At what pressure does the volume per atom of BiSb3Te4Se2 (Imm2) come to 29.9 Å³, give or take 0.1 Å³? This search answers the question with PET-MAD-S 1.6 calculations run in UPET. Runs are available at 0, 0.5, 1 and 1.5 GPa and at no other settings.

The first run, at 1.5 GPa, gives 29.6 Å³.
The value obtained so far is too low. Since pressure lowers the volume per atom, the next run uses 0.5 GPa, which gives 30.3 Å³.
At 1 GPa, the available setting closest to the linear estimate of 1.07 GPa from the last two runs, the result is 29.9 Å³.
The result is close enough to the target of 29.9 Å³, and no further runs are needed.